r2SCAN calculations in VASP are used to identify, among 8 crystals of the CsCl type, a crystal whose band gap equals 6.0 eV within 0.2 eV. One candidate is calculated at a time. For each candidate, the volume per atom obtained in earlier calculations is summarised in the table below.

| candidate | volume per atom (Å³) |
|---|---|
| KF | 16.05 |
| AlNi | 11.72 |
| InP | 19.92 |
| KBr | 31.44 |
| CsCl | 35.57 |
| AlPt | 14.39 |
| KCl | 26.82 |
| TiCo | 13.34 |

In previous results for crystals of the CsCl type, the volume per atom and the band gap tend to rise together, so a larger volume per atom is taken to indicate a larger band gap when candidates are selected.

The first candidate, TiCo, yields a band gap of 0.0 eV.

A larger volume per atom is sought next because the value is too low, and KBr, with a volume per atom of 31.44 Å³, gives 4.8 eV.

The result lies below the target, and the next candidate is therefore CsCl, whose volume per atom is larger at 35.57 Å³. A value of 5.9 eV is obtained.

This result is within the tolerance, so this crystal was identified as the one sought.